## Matching a target refractive index among crystals that contain hydrogen

The target was a refractive index of 1.713, within 0.020, among 11 crystals that contain hydrogen. Each candidate was calculated separately with PBEsol in VASP. The following table gives the band gap of the candidates, as found in earlier calculations.

```
candidate	band gap (eV)
K6ZnCdH10 (I-42m)	3.43
ZnH2SO5 (P-1)	4.43
SrCaOsH6 (F-43m)	2.49
Mg4H7F (Amm2)	3.74
MgZnFeH6 (F-43m)	1.92
Mg4H5F3 (Imm2)	4.18
CsKH2F4 (I422)	6.49
Sr4H4BrCl3 (I4mm)	3.74
SrH2 (fluorite)	0.49
LaYH6O6 (P-6)	3.70
BaSrH3NO6 (P-6)	2.74
```

Among crystals that contain hydrogen, a larger band gap had mostly gone with a lower refractive index in earlier results, and the candidates were chosen accordingly.

1. Mg4H7F was calculated first and gave 1.911.
2. This was too high, so a crystal with a larger band gap came next: ZnH2SO5, with 4.43 eV. It gave 1.692.
3. A straight line through the last two results put the target at a band gap of about 4.36 eV. Of the remaining candidates, Mg4H5F3 (4.18 eV) came nearest and gave 1.716.

This was the crystal that had been looked for, and the search ended.